SiSnC2 (P6_3mc): setting the volume per atom by strain along [11-20] under uniaxial stress

Calculations in GPAW 26.7.0 with PBEsol are used here. They should find the strain along [11-20] under uniaxial stress at which SiSnC2 (P6_3mc) reaches a volume per atom of 13.10 Å³, within 0.01 Å³. The choice of settings is fixed. Calculations can be done at -1.5, -0.75, 0, +0.75 and +1.5 %, and at no other values.

We start at −1.5 %. The result is 12.92 Å³. Our value is too low. Because stretching a crystal usually gives it more volume, the search moves toward −0.75 %. That run gives 12.98 Å³. A straight line through the last two runs reaches the target near +0.75 %. The closest available setting is +0.75 %. It gives 13.10 Å³. It meets the tolerance. In total the search took three runs.

The next table collects the runs described above. Their order is the order in which they were made.

| strain (%) | volume per atom (Å³) |
|---|---|
| −1.5 | 12.92 |
| −0.75 | 12.98 |
| 0.75 | 13.10 |